We sought the pressure at which the density of NbO2 (I4_1/a) reaches 6.05 g/cm³ to within 0.01 g/cm³, using PBEsol calculations in VASP 6.6.1. Runs are available at 0, 1.5, 3 and 6 GPa and at no other settings.

The first run was performed at 1.5 GPa and gave 6.01 g/cm³.

The current result was too low, and given that pressure raises the density, the appropriate next setting was 6 GPa. This run returned 6.13 g/cm³.

From a linear estimate through the last two runs, the target should be reached at roughly 3.0 GPa. At 3 GPa, the closest accessible setting, the value was 6.05 g/cm³.

The result is within the tolerance, and no further runs were needed. In total the search took three runs.